One candidate at a time, the volume per atom of 14 crystals of three elements is calculated with MACE-MPA-0 in MACE 0.3.16 until one lies within 0.400 Å³ of 12.462 Å³. The following table gives the mean atomic mass of each candidate, which is already known.

| candidate | structure | mean atomic mass (u) |
|---|---|---|
| InAgO | Cmme | 79.6 |
| CoPdGe2 | P2_1 | 77.7 |
| V3FeSi4 | R3 | 40.1 |
| Ti3WO8 | C222 | 38.0 |
| TaV3C4 | Pm-3m | 47.7 |
| GaAl3N4 | P-4m2 | 25.8 |
| YAlO3 | Pnma | 32.8 |
| TiTa3Si8 | C222 | 67.9 |
| TaNbW4 | Cmme | 168.2 |
| CrMoSi4 | C2/m | 43.4 |
| YAlPd | P-62m | 74.1 |
| KAuO2 | P-3m1 | 67.0 |
| NbCoSb | half-Heusler | 91.2 |
| Al6NiAg3 | P-3m1 | 54.4 |

For crystals of three elements, earlier results point to a link: a higher mean atomic mass usually comes with a larger volume per atom. The search uses this as a guide.

First in line is InAgO, whose volume per atom is 20.319 Å³.

The value lies above the target, so the search turns to a lower mean atomic mass and takes GaAl3N4, at 25.8 u. This gives 10.917 Å³.

From a linear estimate through the last two results, the target lies near a mean atomic mass of 34.6 u. The closest remaining candidate is YAlO3, at 32.8 u, which gives 10.478 Å³.

Against the rule of thumb, YAlO3 takes the result further from the target. The mean atomic mass alone does not decide, and the search goes on. With the result too low, Al6NiAg3 is chosen for its higher mean atomic mass of 54.4 u. It yields 17.022 Å³.

Drawing a straight line through the two latest results gives a mean atomic mass of about 39.3 u. Among the remaining crystals, V3FeSi4 (40.1 u) is nearest, with a result of 12.614 Å³.

That value lies close enough to 12.462 Å³, and this crystal ends the search after five runs.